The task is to determine at which pressure the mean nearest-neighbour distance of HfMoCN (P-6) comes to 2.078 Å within 0.001 Å. Each run is a MACE-MPA-0 calculation in MACE 0.3.16. In this exercise the calculations can be carried out only at the settings 0, 4, 8 and 12 GPa, so the answer must be chosen from among these values.

A first calculation at 0 GPa yields 2.092 Å.

So far the value is too high. Since pressure usually brings the atoms closer together, the next setting should lie on the side that corrects this, and we therefore try 8 GPa, which gives 2.078 Å.

Since this is close enough to the target of 2.078 Å, no further runs are needed.